**Finding the biaxial strain in the (0001) plane at which GaInP2 (P3m1) reaches a target density**

Calculations with PET-OMAD-S in UPET were used to determine the biaxial strain in the (0001) plane at which GaInP2 (P3m1) attains a density of 4.82 g/cm³, within 0.02 g/cm³. Only the settings -4.5, -3, -1.5 and 0 % are accessible in the present set of runs.

A first calculation at 0 % results in 4.50 g/cm³. At this stage the result was too low. It is known that stretching a crystal usually lowers its density, so -1.5 % was chosen next, giving 4.60 g/cm³. The linear estimate from the last two runs is about -4.8 %. Choosing the nearest setting, -4.5 %, gives 4.81 g/cm³. No further settings were tried, as this value falls within the tolerance. The search thus required three runs.

A full record of the runs, kept in the order of execution, is given in the table below.

```
strain (%)  density (g/cm³)
0                      4.50
-1.5                   4.60
-4.5                   4.81
```